A crystal with a given band gap among crystals of three elements

This section looks for a band gap of 1.657 eV among 10 crystals of three elements, with a tolerance of 0.090 eV. Calculations use PBE+D3(BJ) in CP2K and are done one by one. All structures had first been relaxed using PBE. The mean atomic mass of each candidate is already known. It is listed below.

```
candidate         structure  mean atomic mass (u)
CaCO3                  Pnma                 20.02
GaAlP2                   Cm                 39.66
Si5PbN8                 I-4                 32.83
Na7AgO4                R-3m                 27.73
BaPbO3                 Imma                 78.51
Ba3AlAs3               Cmce                 94.82
La4S5O                   Cm                 73.19
BaSnO3     cubic perovskite                 60.81
In4SbAs3              P-43m                100.73
MgAl2Cu                Cmcm                 35.45
```

Earlier data on crystals of three elements show a trend. A higher mean atomic mass mostly comes with a smaller band gap.

1. First candidate: BaSnO3. Result: 0.274 eV.
2. This is too low. A crystal with a lower mean atomic mass is next: Si5PbN8, with 32.83 u. It gives 2.131 eV.
3. Drawing a straight line through the last two results gives a mean atomic mass near 39.97 u. Next is GaAlP2, with 39.66 u. It gives 1.702 eV.

This crystal is the one that was looked for.